# Which of the crystals of space group R3m has the wanted shear modulus

Which of 8 crystals of space group R3m has a shear modulus of 28.53 GPa, within 3.00 GPa? The shear modulus is calculated for one candidate at a time, with GFN1-xTB in tblite 0.8.0.

For each candidate, earlier calculations provide the volume per atom. These values are given in the table.

| candidate | volume per atom (Å³) |
|---|---|
| Al4GaAs4P | 22.0 |
| SiGe4Sn5 | 28.5 |
| Al5As2P3 | 21.5 |
| Ga6BiPO14 | 12.5 |
| B5As2P3 | 12.4 |
| Si3Ge5Sn2 | 25.1 |
| B4SbAs2P | 13.6 |
| Ga5As2P3 | 23.0 |

Earlier results for crystals of space group R3m show a trend. Those with a larger volume per atom mostly have a lower shear modulus. We use this to guide the choice.

B5As2P3 is the first candidate. It gives 133.33 GPa. Too high. A crystal with a larger volume per atom is next. SiGe4Sn5 has 28.5 Å³ and gives 18.58 GPa. Too low. A crystal with a smaller volume per atom is next. Ga5As2P3 has 23.0 Å³ and gives 35.36 GPa. A linear estimate from the last two results gives a volume per atom of about 25.2 Å³. The closest remaining candidate is Si3Ge5Sn2, at 25.1 Å³. It gives 30.20 GPa. This crystal meets the target. The search took four runs.